I have 12 crystals that contain oxygen to choose from and want one with a density of 6.6 g/cm³, within 0.2 g/cm³. The density is calculated with PBEsol in GPAW, candidate by candidate. For every candidate I already know the mean atomic mass, as the following table shows.

```
candidate  structure  mean atomic mass (u)
MnCd2O4       I4/mmm                  49.1
LaCoO3          R-3c                  49.2
MgZn5O6           R3                  37.3
Si2GeSnO8         P1                  31.3
Ca4Bi2O       I4/mmm                  84.9
LaVO3           R-3c                  47.6
Na2HgGeO4       Pmm2                  47.9
CaMnC2O6         R-3                  21.5
YAl3O6            R3                  26.6
NbSnPb2O6       I4/m                  72.2
WSi2GeO8          P3                  36.7
NbO2F           Amm2                  36.0
```

Within crystals that contain oxygen, the earlier data show that a higher mean atomic mass usually means a higher density. This guides which crystal I look at next.

I begin the search with MgZn5O6 and obtain a density of 5.2 g/cm³. Too low, so the next candidate should have a higher mean atomic mass. I pick LaCoO3, with 49.2 u, which gives 7.5 g/cm³. Fitting a straight line through the two latest results, I estimate a mean atomic mass of about 44.5 u. No remaining crystal is closer than LaVO3, with 47.6 u, which gives 6.7 g/cm³. This candidate is the one I wanted, found after three runs.